# Picking a crystal by bulk modulus among crystals of space group I-4m2

I wanted one of 15 crystals of space group I-4m2 with a bulk modulus of 42.84 GPa, within 6.00 GPa. The candidates were calculated one by one with SevenNet-0+D3(BJ) in SevenNet. These are the formation energy values from earlier calculations, one per candidate:

| candidate | formation energy (eV/atom) |
|---|---|
| Ga5In2N7 | −0.4053 |
| CdHg4Te5 | −0.1554 |
| ZrHfGe2O8 | −2.6368 |
| HfSi2SnO8 | −2.7517 |
| Sc2AsPO8 | −2.6708 |
| ScTaSiGeO8 | −2.7228 |
| Al3As2P | −0.4834 |
| Be4CdSe5 | −0.7093 |
| LaTaSi2O8 | −2.9317 |
| ScTaGe2O8 | −2.4246 |
| In3As2P | −0.1672 |
| Lu2AsPO8 | −2.8289 |
| Hf2SiSnO8 | −2.8555 |
| ScTaSi2O8 | −3.0290 |
| CdHg4S5 | −0.2959 |

The earlier results for crystals of space group I-4m2 point to a trend: a higher formation energy mostly goes along with a lower bulk modulus. That's what guides the choice here.

The first candidate is Lu2AsPO8, and its bulk modulus comes out at 151.05 GPa. Too high. Moving to a higher formation energy, the next candidate is Be4CdSe5 (−0.7093 eV/atom), which gives 67.05 GPa. That's above the target. Next is CdHg4S5, whose formation energy is higher at −0.2959 eV/atom, and it gives 54.46 GPa. Since the result is above the target, I picked a crystal with a higher formation energy, CdHg4Te5 with −0.1554 eV/atom, and got 39.80 GPa. This one meets the target of 42.84 GPa, so the search ends here after four runs.